Setting the work function of AlNi (P2_13) by varying the thickness of a film with (001) faces

Which thickness of a film with (001) faces gives AlNi (P2_13) a work function of 4.389 eV, within 0.008 eV? We address this with PW91 calculations in VASP. Calculations are available only at 4.6, 6.9, 9.3 and 11.6 Å.

The first run, at 4.6 Å, gives 4.530 eV.

The first run used a setting at one end of the range and gave a value that is too high. Only settings on one side remain. The next run therefore uses 6.9 Å, which gives 4.444 eV.

The change moved toward the target but fell short. The next run goes further, to 9.3 Å. This yields 4.390 eV.

This agrees with the target within the tolerance, and the search ends.